For CdF2 (fluorite), the share of Cd replaced by Sr giving a mean nearest-neighbour distance of 2.4217 Å within 0.0090 Å is searched for, using PET-MAD-S 1.6 as implemented in UPET. The settings considered here are restricted to 0, 25, 50, 75 and 100 %.

Starting at 50 %, the calculation gives 2.3860 Å. The value is too low. To determine which way the setting should be changed, a further run is performed at 100 %, which gives 2.5093 Å. From a straight line through the two most recent results, the target is expected at about 64 %. The run is made at 75 %, the nearest available setting, and gives 2.4157 Å. The result is therefore sufficiently close to the target of 2.4217 Å, and no further runs were needed.